Our aim is to find the share of S replaced by Se at which Sb4Te3S3 (Cm) has a mean nearest-neighbour distance of 2.7619 Å, within 0.0060 Å. To this end we carry out a series of PBE+D3(BJ) calculations in the unnamed plane-wave code. The only settings at which we can run the calculation are 0, 33.3, 66.7, 83.3 and 100 %.

At 66.7 %, the first calculation gives a value of 2.8447 Å.

That lies above the target. With only one run we do not yet know which way to move, so we add a run at 0 %, which yields 2.7621 Å.

Since this is within the tolerance of the target, the search ends at this point.